For BaTiO3 (R3m), we looked for the strain along [0001] under uniaxial stress at which the band gap was 2.155 eV, give or take 0.020 eV. We ran revPBE in SIESTA 5.4.2 at one setting after another. We did not relax the structures in this step. They had already been relaxed with PBEsol. We restricted ourselves to -3, -1.5, 0, +1.5 and +3 %, because no calculations could be carried out at any other setting.

As a starting point we chose 0 %. The result was 2.251 eV. The value was above the target, but a single run did not show the direction to move in. We tried -1.5 % next and got 2.145 eV. That was close enough, and the search ended here.